For ScAl2GaN4 (P4mm), we look for the strain along [001] under uniaxial stress at which the bulk modulus equals 234 GPa within 1 GPa. Each run uses PBEsol in Quantum ESPRESSO. We can run the calculation only at -1, 0, +1 and +2 %.

The search opens with a run at 0 %. It yields 230 GPa.
We are below the target but cannot yet tell which way to move, so we calculate at +1 % as well. This gives 225 GPa.
A linear estimate from the last two runs places the target near -0.8 %. We run at -1 %, the closest available setting, and obtain 235 GPa.
With this value inside the tolerance, the search stops. It takes three runs in all.